**Selecting among crystals of 5 elements by their band gap**

We searched 13 crystals of 5 elements for a band gap of 2.006 eV (within 0.100 eV). The band gap of each candidate was computed in turn with PBEsol in GPAW.

We start from the formation energy values of the candidates, which earlier calculations have already provided.

<table>
<tr><th>candidate</th><th>structure</th><th>formation energy (eV/atom)</th></tr>
<tr><td>Hf3Si2Ge2SnO16</td><td>Pmm2</td><td>-2.539</td></tr>
<tr><td>NaLaTiSnO6</td><td>P4/mmm</td><td>-2.631</td></tr>
<tr><td>HfTiNbVSi8</td><td>Amm2</td><td>-0.524</td></tr>
<tr><td>SnPbSb2Cl2O4</td><td>Amm2</td><td>-1.328</td></tr>
<tr><td>ZrHf2TiVN5</td><td>Imm2</td><td>-1.709</td></tr>
<tr><td>NaLiTaNbS6</td><td>R3</td><td>-1.036</td></tr>
<tr><td>BaSrNiAsO6</td><td>F-43m</td><td>-1.818</td></tr>
<tr><td>Mn2BiSbSe4I2</td><td>Cm</td><td>-0.381</td></tr>
<tr><td>Sn2Pb2TeSe2S</td><td>Pmmm</td><td>-0.426</td></tr>
<tr><td>Nb3Co3Si2GeSn</td><td>Pm</td><td>-0.340</td></tr>
<tr><td>Ca2MgAs2H4O10</td><td>P-1</td><td>-1.907</td></tr>
<tr><td>HfVIrWO8</td><td>Pmmm</td><td>-2.086</td></tr>
<tr><td>Sr4ZrHf2TiO12</td><td>P4/m</td><td>-3.350</td></tr>
</table>

In earlier results for crystals of 5 elements, candidates with a higher formation energy mostly had a smaller band gap, so we let the formation energy steer the search.

Calculating ZrHf2TiVN5 first, we find a band gap of 0.000 eV. To bring the result up, we pick a crystal with a lower formation energy, namely Sr4ZrHf2TiO12 (-3.350 eV/atom), and obtain 2.787 eV. From a linear estimate based on the last two results, the target corresponds to a formation energy near -2.890 eV/atom. The closest remaining candidate is NaLaTiSnO6 (-2.631 eV/atom), which yields 1.945 eV. This is close enough to 2.006 eV to satisfy the tolerance, and we take this crystal as the result.